Here is the question. At which pressure does the minimum optical phonon frequency of Cu3AsSe3S (R3m) reach 48 cm⁻¹, within 1 cm⁻¹? We answer it with PBEsol calculations in the unnamed code. Nothing between the listed points is computed. The available settings are 0, 1, 2 and 4 GPa.

At 1 GPa, the first run gives 58 cm⁻¹. The value is above the target. We do not yet know the direction, so the next run is at 0 GPa. That gives 60 cm⁻¹. Wrong direction. The next run is at 4 GPa, on the other side. The result is 48 cm⁻¹. That is close enough to the target. The search took three runs.